At which strain along [11-20] under uniaxial stress does the volume per atom of Ga2In3P5 (R3m) reach 24.68 Å³, within 0.02 Å³? GFN1-xTB calculations in tblite are used to find out. Runs are restricted to -1.5, -0.75, 0, +0.75 and +1.5 %, with no intermediate settings possible.

The first run, at 0 %, gives 24.61 Å³. The search moves to +0.75 %, because the value is too low and stretching a crystal usually gives it more volume. The result there is 24.69 Å³. With the result this close to 24.68 Å³, within the tolerance, no further runs are needed. The search took two runs. Exactly 24.68 Å³ would lie at about +0.656 %, interpolated between the runs.